Crystals that contain lanthanum screened for density of states near the Fermi level

Among 12 crystals that contain lanthanum, I searched for one with a density of states near the Fermi level of 0.24 states/eV per atom, within 0.04 states/eV per atom. The calculations used r2SCAN in GPAW, one candidate per run.

Here is the volume per atom of each candidate, taken from earlier calculations.

```
candidate  structure  volume per atom (Å³)
LaRh2B2C      I4/mmm                13.038
LaTe       CsCl type                30.632
LiLaCdSb2       Pmmm                26.339
La2Mg3Cd5       Amm2                25.858
LaRuGe3         I4mm                19.906
La2TiRuO6     P4/mmm                12.326
LaHg       CsCl type                29.894
LaFeCo          Imma                17.432
LaMg3          Fm-3m                26.403
Ca7La          P-6m2                42.513
LaPd2Sb2      P4/nmm                22.994
LaZn2         P6/mmm                22.866
```

Earlier results for crystals that contain lanthanum show that those with a larger volume per atom mostly have a higher density of states near the Fermi level. I used that to choose among the candidates.

LaRuGe3 came first. Its density of states near the Fermi level is 0.37 states/eV per atom. Too high, so I picked LaFeCo, whose volume per atom is smaller at 17.432 Å³. Its result is 0.81 states/eV per atom. LaFeCo took the result further from the target. That shows the volume per atom is only a rough guide. Since the value lies above the target, we choose La2TiRuO6 for its smaller volume per atom, 12.326 Å³. Its result is 0.26 states/eV per atom. So this is the crystal that meets 0.24 states/eV per atom.